Which of the 10 crystals that contain tungsten reaches a density of 8.249 g/cm³, within 0.500 g/cm³, follows from calculations with PBEsol in GPAW 26.7.0, run for one candidate at a time.

For every candidate, the mean atomic mass is already known and appears in the table.

| candidate | structure | mean atomic mass (u) |
|---|---|---|
| Sr2CrWO6 | Fm-3m | 51 |
| Ir3W | P6_3/mmc | 190 |
| Ta2IrW | P4/mmm | 184 |
| Ta3Ru5W2 | P4/mmm | 142 |
| WMoSi4 | Cmmm | 65 |
| WMoSi2Ge2 | C2/m | 80 |
| MnWB8 | P2/m | 33 |
| W2MoSi3Ge3 | Cm | 85 |
| WGe4SnO8 | P2/m | 52 |
| HfWN | Cm | 125 |

Earlier results for crystals that contain tungsten show that those with a higher mean atomic mass mostly have a higher density. This guides the choice of candidates.

Starting with Ta2IrW, the search obtains 18.859 g/cm³. The value is too high, so WMoSi2Ge2, with a lower mean atomic mass of 80 u, comes next and gives 9.434 g/cm³. The last two results, joined by a straight line, point to a mean atomic mass of about 67 u. WMoSi4 (65 u) lies nearest and gives 8.120 g/cm³. The crystal therefore fits the target, which ends the search.